## Which of the crystals that contain calcium has the wanted effective electron mass

The task is to find which of 10 crystals that contain calcium has an effective electron mass of 0.907 mₑ, within 0.030 mₑ. The effective electron mass is calculated for one candidate at a time with LDA in SIESTA 5.4.2. Earlier calculations give the band gap of each candidate, listed in the table below.

| candidate | structure | band gap (eV) |
|---|---|---|
| CaMgAsI | Pmm2 | 1.1 |
| SrCaAsI | Pmm2 | 0.7 |
| CaSnO2 | Pmma | 0.6 |
| Ca3P2 | P-3m1 | 0.6 |
| SrCaO2 | Pnma | 3.1 |
| CaSeO4 | I4_1/a | 2.8 |
| CaMg2CdS4 | Cm | 2.6 |
| CaPbSe2 | R-3m | 1.4 |
| CaZrTiPbO6 | I-4 | 2.6 |
| BaCa3Zr4O12 | P-42m | 3.7 |

For crystals that contain calcium, earlier results suggest that the effective electron mass is mostly larger when the band gap is larger. The choice of candidates follows this trend.

1. For the first candidate, SrCaO2, the calculation gives 0.827 mₑ.
2. That is too low, so the next candidate has a larger band gap: BaCa3Zr4O12, with 3.7 eV. It gives 0.926 mₑ.

This crystal therefore meets the target of 0.907 mₑ, and the search is complete after two runs.